**A search among crystals of space group R3m for a given Debye temperature**

A Debye temperature of 475 K, within 20 K, is sought among 11 crystals of space group R3m, calculating the candidates one by one with PET-OMAD-S in UPET.

The following table gives, for each candidate, the mean nearest-neighbour distance obtained in earlier calculations.

```
candidate,mean nearest-neighbour distance (Å)
Mg2ZnCd2Te5,2.744
SiGe9,2.436
InAg3Au,2.863
Si9C,2.210
HfTaVC2,2.147
Y2Al2GaN5,1.975
GaIn3As2P2,2.509
GeSnSeS,2.717
ZrMoCN,2.198
CuGePS,2.214
Ti2Ta3Si2C3,2.254
```

Among crystals of space group R3m, a larger mean nearest-neighbour distance has mostly come with a lower Debye temperature in earlier results, which guides the selection.

For GaIn3As2P2, the first candidate, the Debye temperature comes out as 268 K.

This result is too low, so a crystal with a smaller mean nearest-neighbour distance is taken next: HfTaVC2, with a mean nearest-neighbour distance of 2.147 Å. It gives 477 K.

This crystal matches the target, and the search ends here.